The goal is a Fermi velocity of 2.344 ×10⁵ m/s for Mn2FeNi (P4/mmm), with a tolerance of 0.003 ×10⁵ m/s, and the setting we vary is the biaxial strain in the (100) plane. Each run is a PBEsol calculation in VASP. We can only run the calculation at a fixed set of settings, namely -2.25, -1.5, -0.75 and 0 %.

Starting at 0 %, the result is 2.354 ×10⁵ m/s. So the opening run was at the edge of the range, and it gave too high a value. There is no room to go further out, which means every remaining candidate is on one side. We take -0.75 % next and get 2.346 ×10⁵ m/s. That meets the target of 2.344 ×10⁵ m/s within the tolerance. The search took two runs in total.